### Density of FeNi2Pt (Pmm2) as a function of biaxial strain in the (001) plane

Goal: find the biaxial strain in the (001) plane at which the density of FeNi2Pt (Pmm2) equals 12.418 g/cm³ to within 0.030 g/cm³. Method: PBE calculations in VASP 6.6.1. Runs can be done at -4.5, -3, -1.5 and 0 %, and at no other setting.

The first run, at -4.5 %, gives 12.774 g/cm³. At this point the result is too high. It is known that stretching a crystal usually lowers its density. Applying this, the next setting is -3 %, and the run gives 12.585 g/cm³. The linear estimate from the last two runs is about -1.7 %. At -1.5 %, the nearest available setting, the result is 12.411 g/cm³. The result meets the target of 12.418 g/cm³ within the tolerance. The search stops here.